For Cd2PI (R3m), we look for the biaxial strain in the (0001) plane giving a mean nearest-neighbour distance of 2.6171 Å, accepting results within 0.0010 Å. The calculations use PET-OMat-S+D3(BJ) in UPET. The permitted settings are fixed at -1.5, -0.75, 0, +0.75 and +1.5 %, and no other values can be requested.

The first run, at 0 %, gives 2.6056 Å. At this point the result is too low. It is known that stretching a crystal usually moves its atoms apart, so the search moves to +0.75 %, obtaining 2.6133 Å. The step was not large enough. Going on to +1.5 % gives 2.6203 Å. Between +0.75 % and +1.5 %, which are neighbours among the available settings, the result passes through 2.6171 Å without either run landing within the tolerance. The closest result is 2.6203 Å, from +1.5 %. Interpolating linearly gives an estimate of about +1.16 %.